We want to know at what pressure the volume per atom of CO2 (P3_221) comes to 7.07 Å³, give or take 0.02 Å³. To find out, we run PBEsol in VASP 6.6.1. You can pick from 0, 2.5, 5, 7.5 and 10 GPa, and no other settings are possible for the runs.

We start at 5 GPa and get 7.00 Å³.

It helps to remember that pressure lowers the volume per atom. Our value is too low, so 2.5 GPa is the next setting on the right side, and it gives 7.08 Å³.

That is close enough to 7.07 Å³, and the search ends after two runs.